This record follows a search for the biaxial strain in the (001) plane that brings the density of YGa5Co (P4/mmm) to 6.75 g/cm³, within 0.01 g/cm³. All runs used r2SCAN in VASP. Keep in mind that runs exist for 0, +0.75, +1.5 and +2.25 % only.

At 0 %, the first run gives 6.97 g/cm³.

We know that stretching a crystal usually lowers its density. With the value too high, the next run uses +1.5 % and gives 6.82 g/cm³.

A straight line through the last two runs reaches the target at about +2.20 %. The nearest setting available is +2.25 %, which gives 6.75 g/cm³.

This is within the tolerance, so the search stops here.